Aim: among 11 crystals that contain vanadium, find one with a formation energy of −0.41 eV/atom (tolerance 0.07 eV/atom). Each candidate is calculated in turn with r2SCAN, using VASP 6.6.1. The table gives the mean atomic mass of every candidate, already known before the search.

| candidate | structure | mean atomic mass (u) |
|---|---|---|
| HfTiVN3 | P3m1 | 53.22 |
| HfV3C4 | Pm-3m | 47.42 |
| Li4V2WMoO8 | P-1 | 33.59 |
| VIn3O6 | R3 | 49.14 |
| VWO5 | I4mm | 44.97 |
| V2Ru3Ge2 | R3m | 78.62 |
| VWSi3Ge | Cm | 65.28 |
| VRuN | I-4m2 | 55.34 |
| TiVCN | P4mm | 31.21 |
| Nb3V2N5 | Cm | 45.06 |
| TiVO4 | I-4m2 | 27.13 |

In earlier results for crystals that contain vanadium, a higher formation energy was mostly found together with a higher mean atomic mass. This steers the choice.

Run 1: VWSi3Ge, with a formation energy of −0.25 eV/atom.

The value is too high, so the next pick has a lower mean atomic mass. VRuN, with 55.34 u, gives −0.42 eV/atom.

Match found: this is the crystal that was looked for. Search closed.